Here we search for the biaxial strain in the (11-20) plane that brings the volume per atom of K2PtC2 (P-3m1) to 24.9 Å³, to within 0.1 Å³. Each trial is a calculation with PBEsol in SIESTA 5.4.2. Only 0, +1.5, +3 and +4.5 % are available as settings for the runs, and any answer must be chosen from among them.

We begin with a first run at 0 %, which gives 23.6 Å³. Because the current value is too low, we need to push it the other way. Here a basic physical fact helps: stretching a crystal usually gives it more volume. Following it, we choose +3 % and obtain 24.5 Å³. Using a straight line through the last two points, we estimate that the target lies at about +4.3 %. The run at +4.5 %, the nearest available setting, yields 24.9 Å³. That result is close enough to the target, 24.9 Å³, and the search ends after three runs.